The density of AlCu (P-1) as a function of strain along [001] under uniaxial stress

We seek the strain along [001] under uniaxial stress that brings the density of AlCu (P-1) to 5.307 g/cm³. The tolerance is 0.005 g/cm³. Calculations use PBE in VASP. Calculations are available only at -2, -1, 0, +1 and +2 %.

The first run, at 0 %, gives 5.317 g/cm³. Because stretching a crystal usually lowers its density, a result that is too high points to +1 %. That setting gives 5.293 g/cm³. No setting meets the tolerance. The target of 5.307 g/cm³ lies between the results for 0 % and +1 %, two neighbouring settings. The closer one is 0 %, with 5.317 g/cm³. A straight line between the two results reaches the target near +0.4 %.